Finding the biaxial strain in the (0001) plane that gives YHSe (P-6m2) a chosen volume per atom

The question here is which biaxial strain in the (0001) plane gives YHSe (P-6m2) a volume per atom of 17.22 Å³, to within 0.02 Å³. Calculations with revPBE, run in GPAW, are used to answer it. Calculations are available only at the following settings: 0, +0.5, +1 and +1.5 %.

Starting at 0 %, the result is 16.95 Å³. So far the result is too low. It is known that stretching a crystal usually gives it more volume. The search therefore continues with +1 %, and the calculation returns 17.23 Å³. This value satisfies the tolerance, so the protocol stops at this point. If the runs are interpolated, the setting for exactly 17.22 Å³ comes out at roughly +0.964 %.